The question is which of the 12 crystals of space group Pmmn reaches a volume per atom of 12.986 Å³ within 0.700 Å³. Each candidate gets its own calculation with PBE+D3(BJ) in the unnamed code. The mean atomic mass of each candidate is already known:

| candidate | mean atomic mass (u) |
|---|---|
| LiV2O5 | 24 |
| NbMoSe4 | 84 |
| V2O5 | 26 |
| LaTe2 | 131 |
| LiNb2O5 | 34 |
| WMoSe4 | 99 |
| VBrO | 49 |
| VClO | 34 |
| CdSnSbI | 120 |
| LiTa2O5 | 56 |
| HfBrN | 91 |
| ReMoS4 | 68 |

In crystals of space group Pmmn, mean atomic mass and volume per atom mostly rise together, according to earlier results. So a higher mean atomic mass points to a larger volume per atom. This guides the choice.

The first candidate is NbMoSe4. Its volume per atom comes out at 20.285 Å³.

That is too high. The next candidate has a lower mean atomic mass. It is VBrO, at 49 u, and it gives 17.703 Å³.

Since this exceeds the target, the search moves to a lower mean atomic mass. V2O5 has 26 u and gives 12.930 Å³.

This is the crystal sought. The search took three runs.